### Solution: tuning the volume per atom of Pt5Se4 (P2_1/c) through the biaxial strain in the (001) plane

Question: for which biaxial strain in the (001) plane is the volume per atom of Pt5Se4 (P2_1/c) equal to 17.85 Å³, within 0.04 Å³? I settle it with calculations at the PBEsol level in VASP 6.6.1. Only the following settings can be computed: -4.5, -3, -1.5 and 0 %.

The first run, at 0 %, gives 18.37 Å³.

So far the value is too high. From physics, stretching a crystal usually gives it more volume. I therefore continue with −1.5 %, and the result is 18.10 Å³.

The straight line through the last two runs crosses the target at about −2.9 %. I therefore calculate at −3 %, the nearest setting, which yields 17.84 Å³.

With this I have met the target of 17.85 Å³ after three runs.